Calculations with CHGNet 0.3.0 in the chgnet package were run one candidate at a time to find which of 12 crystals of three elements had a Debye temperature of 218.77 K, within 10.00 K.

Before the search began, we collected the volume per atom of each candidate from earlier calculations, as shown in the table.

```
candidate	volume per atom (Å³)
GaInAs2 (P3m1)	26.6
GeSiC2 (P-4m2)	11.3
HfSO (P2_13)	15.4
BaMoO3 (cubic perovskite)	14.3
HfNiO3 (R-3)	11.5
MgFe2O4 (spinel)	11.1
Ta3VO10 (P1)	12.1
BaRuO3 (cubic perovskite)	13.4
CsGeCl3 (cubic perovskite)	30.7
Cs2SnF6 (P-3m1)	21.1
Al2MoO6 (P4_2/mnm)	10.0
TiWO5 (Pmn2_1)	13.5
```

Among crystals of three elements, earlier results indicated that the Debye temperature was mostly lower where the volume per atom was larger. The search was guided by this.

The first candidate was GaInAs2, whose Debye temperature came out at 78.27 K.

Since the value was too low, the next candidate had a smaller volume per atom. This was Cs2SnF6, with a volume per atom of 21.1 Å³, and it gave 155.65 K.

Drawing a straight line through the last two results gave a volume per atom of about 16.6 Å³ for the target. We chose HfSO, whose volume per atom of 15.4 Å³ was nearest among those left, and obtained 214.51 K.

That result matched 218.77 K within the tolerance, so the search stopped after three runs.